Selecting a crystal with a set density of states near the Fermi level from crystals of space group P2/m

Among 11 crystals of space group P2/m, the workflow seeks one with a density of states near the Fermi level within 0.02 states/eV per atom of 0.54 states/eV per atom, calculating the density of states near the Fermi level with WC in SIESTA for one candidate at a time.

Known mean atomic mass for all candidates:

```
candidate,mean atomic mass (u)
Li2CoGeO4,26.2
HfMo3N4,65.3
TaNbMo2,116.4
Ti4Si3Ge,43.5
FeCoNiPd,70.0
WMoN,97.9
FeNi,57.3
NiMo,77.3
BaLaSi4,64.8
NiRu2Mo,89.2
HfNb2MoN4,64.5
```

Earlier results for crystals of space group P2/m indicate that those with a higher mean atomic mass mostly have a higher density of states near the Fermi level, and the search uses this. Starting with FeNi, the result is 0.77 states/eV per atom. Too high. A candidate with a lower mean atomic mass is next, Ti4Si3Ge (43.5 u), which gives 0.54 states/eV per atom. This crystal is the match, found after two runs.